### Worked exercise: screening crystals that contain nitrogen for a given bulk modulus

The exercise asked which of 8 crystals that contain nitrogen had a bulk modulus of 139 GPa, within 3 GPa. The bulk modulus was calculated with PBEsol+D3 in SIESTA 5.4.2, one candidate at a time.

Before the search, we gathered the formation energy of each candidate from earlier calculations:

```
candidate  structure  formation energy (eV/atom)
MgGeN2          P3m1                      -0.664
CuSbN2         I-42d                       0.392
MgGa2GeN4       Pmm2                      -0.772
Si3N4          I-43d                      -1.363
ZnSiN2           R3m                      -0.879
MgGeN2          R-3m                      -0.746
CuAsN2         I-42d                       0.281
SiBPN4            R3                      -1.098
```

Among crystals that contain nitrogen, earlier results showed that the bulk modulus was mostly lower where the formation energy was higher. The search followed this trend. Starting with MgGeN2 (R-3m), we found a bulk modulus of 191 GPa. The last value exceeded the target, so CuAsN2, with its higher formation energy of 0.281 eV/atom, was calculated next, giving 162 GPa. Since the last result was too high, a candidate with a higher formation energy was taken. For CuSbN2 (0.392 eV/atom), 138 GPa was obtained. The value was close enough to 139 GPa, and the search stopped with this crystal.